### Finding the pressure that sets the change in volume per atom of In2CoCu (P-6m2)

The target is a change in volume per atom of -10.66 % for In2CoCu (P-6m2), with a tolerance of 0.40 %. The pressure is varied, and each setting is calculated with PET-OMat-S in UPET. Only the values 3, 6, 9 and 12 GPa can be sampled in the calculations.

The starting point is 9 GPa. It gives -8.33 %. This is too high. One run does not show which way to go, so a second run is made at 6 GPa. It gives -6.04 %.

The last two runs, joined by a straight line, point to about 12.1 GPa. At 12 GPa, the nearest available setting, the result is -10.47 %. The value is within the tolerance. No further runs are needed. The search took three runs.

For reference, every run is listed below in the order it was made.

\begin{tabular}{lr}
\hline
pressure (GPa) & change in volume (\%) \\
\hline
9 & -8.33 \\
6 & -6.04 \\
12 & -10.47 \\
\hline
\end{tabular}